## Maximum zone-centre phonon frequency without LO shift of ZrHfO4 (P4/mmm) as a function of pressure

This search seeks the pressure at which the maximum zone-centre phonon frequency without LO shift of ZrHfO4 (P4/mmm) equals 727.4 cm⁻¹ within 2.0 cm⁻¹, computed with PBEsol in the unnamed plane-wave code. The accessible settings are restricted to 0, 5, 10 and 15 GPa.

Starting at 0 GPa gives 684.3 cm⁻¹. The opening run at an extreme setting came out too low, which leaves settings on one side only. At 10 GPa, the value is 714.7 cm⁻¹. A linear estimate from the last two runs points to about 14.2 GPa. We run the nearest setting, 15 GPa, and obtain 728.7 cm⁻¹. The target is reached at 15 GPa, with 728.7 cm⁻¹.